At which thickness of a film with (0001) faces does the work function of TaSi2 (P6_422) reach 4.346 eV, within 0.007 eV? Calculations with PBE in GPAW answer this. Results can be obtained at 4.4, 6.6, 8.8 and 11 Å only.

The search starts at 11 Å. The result is 4.199 eV. The first run used a setting at one end of the range. Its value was too low. Only settings on one side remain. The next run uses 8.8 Å. It gives 4.224 eV. That moved toward the target but stopped short. A run further on, at 6.6 Å, gives 4.231 eV. The result is still short of the target, though it moved the right way. The next run, at 4.4 Å, gives 4.345 eV. This is within the tolerance of the target. The search ends with four runs in total.

All runs are listed below in the order they were made.

| thickness (Å) | work function (eV) |
|---|---|
| 11 | 4.199 |
| 8.8 | 4.224 |
| 6.6 | 4.231 |
| 4.4 | 4.345 |